Our question is at what pressure the volume per atom of Co3PtSiS2 (R-3m) reaches 12.65 Å³, allowing a tolerance of 0.07 Å³. To answer it, we run calculations with PBEsol in GPAW 26.7.0. Only 0, 5, 10, 15 and 20 GPa are available as settings for the runs, and any answer must be chosen from among them.

A first run at 0 GPa gives us 13.14 Å³. Since the result so far is too high and since pressure lowers the volume per atom, the sensible next step is 10 GPa. Running it gives 12.32 Å³. A straight line through the last two runs reaches the target at about 6.0 GPa. The nearest setting available is 5 GPa, and it gives 12.68 Å³. That result is close enough to the target, 12.65 Å³, and the search ends after three runs.